For LiMgAs (half-Heusler), the volume per atom is to be brought to 15.4 Å³, within 0.2 Å³, by choice of pressure. Each run is a calculation with MS2 in GPAW. Runs can be carried out at 0, 5, 10 and 20 GPa and at no other setting.

A first calculation at 5 GPa returns 17.9 Å³.

The current result is too high. It is known that pressure lowers the volume per atom. The search therefore moves to 10 GPa, which yields 16.8 Å³.

A straight line through the last two runs reaches the target at about 16.4 GPa. The nearest available setting is 20 GPa, which gives 15.3 Å³.

The tolerance is met, so no further run is needed.